The strain normal to the plane of In2SbAsTe5Se (Pm) should reach -1.14 %, within 0.30 %. The biaxial strain in the (001) plane needed for this is found by PBE+D3(BJ) calculations in VASP. Only the settings -2, -1, +1 and +2 % are accessible to the calculations.

We start at -2 % and obtain 2.49 %. Because a crystal that is stretched in a plane usually gets thinner across it, a value that is too high points to the next setting, -1 %. It gives 1.28 %. A straight line through the last two runs reaches the target at about +1.0 %. The nearest available setting, +1 %, gives -1.32 %. This satisfies the target within tolerance, and the search ends.